The task was to find, by calculation with MS2 in GPAW, the pressure at which ZnTe (zinc blende) has a volume per atom of 26.402 Å³ within 0.100 Å³. Keep in mind that we can run it at 0, 1.5, 3 and 4.5 GPa, and at no other setting.

The first run was at 0 GPa, with a result of 27.843 Å³.

Up to now the value is too high. It is known that pressure lowers the volume per atom. Following that, the search moves on to 3 GPa, where the result is 26.415 Å³. That meets the target within the tolerance, so there was no need to go further. In all, the search used two runs.